Pressure required for a target lattice parameter c in Ga3AsP2 (P3m1)

The aim was a lattice parameter c of 9.4857 Å for Ga3AsP2 (P3m1), with a tolerance of 0.0100 Å, reached by varying the pressure. All runs were done in UPET at the PET-MAD-S 1.6 level. Runs were available for 0, 2, 4, 6 and 8 GPa, and only for these.

At 0 GPa, the starting point, the result was 9.5693 Å. The result up to this point was too high, and pressure usually shortens the lattice parameters. The search accordingly moved to 4 GPa, where the value was 9.4158 Å. A linear estimate from the last two runs put the target at about 2.2 GPa. The run was made at 2 GPa, the closest setting available, and gave 9.4877 Å. The result lay within the tolerance of the target, so no further runs were made.